Screening of crystals that contain aluminium by band gap

This entry records a search among 8 crystals that contain aluminium for one with a band gap of 9.413 eV, to within 0.300 eV. Candidates are calculated one after another using revM06 in VASP 6.6.1.

The following table gives the known mean atomic mass of each candidate.

```
candidate	structure	mean atomic mass (u)
Al2O3	R-3c	20.39
LaAlS3	cubic perovskite	52.41
AlAuTe2	I-42d	119.79
AlAgTe2	I-42d	97.51
AlGa3O6	R3	33.21
LaAlO3	cubic perovskite	42.78
Al3GaO6	R3	24.67
AlGaO3	R3c	28.94
```

For crystals that contain aluminium, previous results indicate that the band gap is mostly smaller when the mean atomic mass is higher. This is used to order the candidates. First, LaAlO3 was calculated, giving 6.766 eV. The result falls short of the target. The next candidate is therefore Al2O3, whose mean atomic mass is lower at 20.39 u. Its result was 10.636 eV. A linear estimate from the last two results placed the target at a mean atomic mass of about 27.47 u. The nearest candidate left was AlGaO3 (28.94 u), which gave 8.256 eV. The straight line through the two latest results met the target at a mean atomic mass of about 24.78 u, and Al3GaO6, at 24.67 u, was the nearest candidate left. It gave 9.231 eV. This identifies the crystal in question, and no further candidates were examined.